The density of NiPd (R-3m) depends on the biaxial strain in the (0001) plane. The setting at which it reaches 10.71 g/cm³, within 0.03 g/cm³, is located here by calculations with PBEsol in VASP 6.6.1. The available settings are restricted to -2, -1, 0, +1 and +2 %, and no intermediate values can be computed.

The first run, at −2 %, gives 11.07 g/cm³. The value obtained so far is too high. Since stretching a crystal usually lowers its density, the next run is made at −1 %, which gives 10.93 g/cm³. Drawing a straight line through the two most recent results, one expects the target at roughly +0.6 %. At +1 %, the nearest setting to this, the value is 10.66 g/cm³. The target is bracketed by the runs at −1 % and +1 %. A run at the intermediate setting 0 % yields 10.79 g/cm³. For the neighbouring settings 0 % and +1 %, the results lie on either side of the target of 10.71 g/cm³. Neither is close enough to it. A linear estimate puts the target at about +0.6 %, and the closest of the available settings is +1 %, which gives 10.66 g/cm³.